## A search among crystals of space group P-6m2 for a given Debye temperature

The study searches 8 crystals of space group P-6m2 for one with a Debye temperature of 597.0 K, within 10.0 K. We compute the Debye temperature for one candidate after another, using PBEsol in VASP.

The table below lists the mean nearest-neighbour distance of every candidate from earlier calculations.

```
candidate  mean nearest-neighbour distance (Å)
Ni7Si4                                  2.2886
InNi3Bi                                 2.5066
NbAlWC                                  2.2987
NiIrRu2                                 2.5700
TaMoC2                                  2.2005
Ti4AlSiN2                               2.2286
Sr2Au2AsP                               2.7756
Ta2MoN3                                 2.1971
```

The choice follows a trend in earlier results for crystals of space group P-6m2: a larger mean nearest-neighbour distance usually comes with a lower Debye temperature.

We begin with Ni7Si4, which gives 474.0 K. Since the value lies below the target, we choose a smaller mean nearest-neighbour distance and calculate Ta2MoN3 (2.1971 Å), which gives 597.2 K. The search ends with Ta2MoN3, at 597.2 K, after two runs.